One by one, 10 crystals of space group I-4m2 are calculated with r2SCAN in VASP 6.6.1, with the goal of finding a band gap of 4.0 eV within 0.1 eV. The crystal structures entering these calculations had been relaxed with PBE in a prior step. The table below lists the mean atomic mass of each candidate, which is already known.

```
candidate   mean atomic mass (u)
ZrTiO4                     33.85
SiGe3Pb4C8                 73.18
AlGa2As2N                  55.05
Al4GaP5                    33.25
AlGa2Sb2N                  70.66
Mg5TeSe4                   56.50
TiSi                       37.98
AlGa2Bi2N                  99.73
AlNiCu                     49.74
Zr2TiSiO8                  32.20
```

For crystals of space group I-4m2, earlier results indicate that the band gap is mostly smaller where the mean atomic mass is higher. This relation helps in choosing which candidate to try.

A first calculation on AlGa2Sb2N yields 0.0 eV. That falls short of the target, which points to a lower mean atomic mass. The next candidate is Zr2TiSiO8 (32.20 u), and it yields 4.0 eV. That crystal meets the target within the tolerance, so the search concludes here, having taken two runs.